### Matching a wanted maximum zone-centre phonon frequency without LO shift within crystals that contain germanium

Among 11 crystals that contain germanium, one is sought whose maximum zone-centre phonon frequency without LO shift is 771.1 cm⁻¹ within 30.0 cm⁻¹. Calculations with PET-OMat-S in UPET 0.3.1 are run on one candidate after another. From earlier calculations, we already know the volume per atom of every candidate. The table lists them.

| candidate | volume per atom (Å³) |
|---|---|
| SiGe2 (fluorite) | 19.4 |
| CrGeTe2 (Pnnm) | 25.9 |
| Si2Ge3SnN8 (Pm) | 12.5 |
| Au2Ge2S5 (P-3m1) | 18.7 |
| TiGe3 (Pm-3n) | 17.1 |
| Ge5Sn3 (P-43m) | 28.5 |
| ZrGeO4 (Pmn2_1) | 11.4 |
| Si6GeC7 (I-4m2) | 10.7 |
| GePbSeS (Pmm2) | 26.7 |
| Ti2Pt2SiGe (R3m) | 17.5 |
| NiPtGe (Pmn2_1) | 14.4 |

Earlier results for crystals that contain germanium show that those with a larger volume per atom mostly have a lower maximum zone-centre phonon frequency without LO shift. We use this to choose the next candidate. First up is Si6GeC7, with a maximum zone-centre phonon frequency without LO shift of 916.6 cm⁻¹. Since the result is too high, we turn to NiPtGe, which has a larger volume per atom (14.4 Å³). It gives 297.6 cm⁻¹. By a linear estimate, the target needs a volume per atom of about 11.6 Å³. Among the remaining crystals, ZrGeO4 is closest at 11.4 Å³. Its result is 759.6 cm⁻¹. That matches 771.1 cm⁻¹ within the tolerance, so this is our crystal.